**Computational search for a given minimum direct gap in crystals that contain sulfur**

SCAN calculations in VASP 6.6.1 are used to identify, among 9 crystals that contain sulfur, a crystal whose minimum direct gap equals 1.39 eV within 0.10 eV. One candidate is calculated at a time.

For each candidate, the volume per atom obtained in earlier calculations is summarised in the table below.

| candidate | structure | volume per atom (Å³) |
|---|---|---|
| Pb8TeSeS6 | R-3m | 27.52 |
| ZnAlSbS | R3m | 24.47 |
| AgGaS2 | I-42d | 21.34 |
| BeS | zinc blende | 14.35 |
| ZnAlPS | R3m | 19.89 |
| BaNa2SiS4 | I-42m | 24.36 |
| Cd4TeSe2S | Pm | 29.17 |
| Pb2SO5 | C2/m | 15.28 |
| HfPbS3 | cubic perovskite | 23.80 |

Candidates are selected on the basis that, for crystals that contain sulfur, earlier results mostly link a larger volume per atom with a smaller minimum direct gap. The first candidate, Pb8TeSeS6, yields a minimum direct gap of 0.62 eV. The result lies below the target, and the next candidate is therefore ZnAlSbS, whose volume per atom is smaller at 24.47 Å³. A value of 0.18 eV is obtained. For ZnAlSbS, the deviation from the target increases rather than decreases, which shows that the volume per atom is not all that matters. The search proceeds. As the result is too low, AgGaS2 is calculated next, its volume per atom of 21.34 Å³ being smaller. It yields 1.45 eV. With this value, the target of 1.39 eV is reached, and this crystal was taken as the answer after three runs.